We have 13 crystals that contain chromium and want the one whose Sommerfeld coefficient is 9.26 mJ/(K²·mol of atoms), give or take 0.30 mJ/(K²·mol of atoms). Each candidate is calculated separately with PBEsol+DMFT in w2dynamics 1.1.5 on the bands of Quantum ESPRESSO 7.5. Before these calculations, the structures had been relaxed with a different method, r2SCAN. DMFT describes the paramagnet at 600 K.

For each candidate, the maximum instantaneous d-shell moment is known from earlier work. The table lists them.

| candidate | max. instantaneous moment of a d shell (μB) |
|---|---|
| CrCo5 (Amm2) | 2.15 |
| Cr3Ge (P6_3/mmc) | 1.96 |
| Cr3Si (Pm-3n) | 1.92 |
| CrB (I4_1/amd) | 1.87 |
| CrP2 (C2/m) | 1.84 |
| CrB3 (R-3m) | 1.85 |
| Cr3W2N5 (P-6m2) | 2.54 |
| TaCrN (P4/nmm) | 1.87 |
| CrB2 (P6/mmm) | 2.16 |
| CrCo10W (Cm) | 2.07 |
| Cr3Sn (P6_3/mmc) | 1.97 |
| CrRh3 (Cu3Au type) | 2.83 |
| NbCrN (P4/nmm) | 1.91 |

A rule of thumb from earlier work on crystals that contain chromium: where the maximum instantaneous d-shell moment is larger, the Sommerfeld coefficient is mostly larger. This guides the choice here.

First up is TaCrN, with a Sommerfeld coefficient of 0.95 mJ/(K²·mol of atoms). The result is below the target, so I moved to a crystal with a larger maximum instantaneous d-shell moment, namely Cr3W2N5 (2.54 μB). That gives 3.84 mJ/(K²·mol of atoms). Too low. A larger maximum instantaneous d-shell moment should help, so CrRh3 is next, with a maximum instantaneous d-shell moment of 2.83 μB, and it gives 9.06 mJ/(K²·mol of atoms). So this crystal is the one, found after three runs.